Out of 12 crystals that contain cadmium, which one has a density of 6.932 g/cm³ (within 0.200 g/cm³)? To find out, we calculated the density for the candidates one after the other, using MACE-MPA-0 in MACE.

For every candidate the mean atomic mass is already known, and we list it here.

```
candidate,structure,mean atomic mass (u)
SmCd,CsCl type,131.38
Mg4ZnCdO6,P1,30.92
Zn2CdCoO4,Pm,45.76
Cr2CdS4,spinel,49.23
EuCd2Sb2,P-3m1,124.06
CdHg6Te5Se2,R3m,150.85
MgZn2Cd2S5,R3m,54.02
CdGeH2O4,Pm,31.38
CdPt3O6,Cmmm,79.36
Zn4CdTeS4,R3m,62.98
Al2CdSe4,spinel,68.89
Cd4HgS5,I-4m2,81.05
```

Our choice was guided by earlier results for crystals that contain cadmium, where those with a higher mean atomic mass mostly also have a higher density.

For Al2CdSe4, our first candidate, we get a density of 4.897 g/cm³. That falls short of the target. Moving to a higher mean atomic mass, we tried EuCd2Sb2 at 124.06 u, which gives 6.828 g/cm³. This matches 6.932 g/cm³ within the tolerance, so the search is over.